At which biaxial strain in the (10-10) plane does the density of SiC (P6_3mc) equal 3.17 g/cm³, within 0.01 g/cm³? Calculations with Tersoff in LAMMPS settle it. The search is limited to -1, 0, +1 and +2 %. Runs cannot be made at any other setting.

A first calculation at -1 % gives 3.27 g/cm³.

So far the result is too high. Since stretching a crystal usually lowers its density, the search moves to 0 %. That run gives 3.21 g/cm³.

The last two runs define a straight line. It meets the target near +0.7 %. The run is made at +1 %, the nearest setting, and gives 3.16 g/cm³.

This is within the tolerance. The search ends.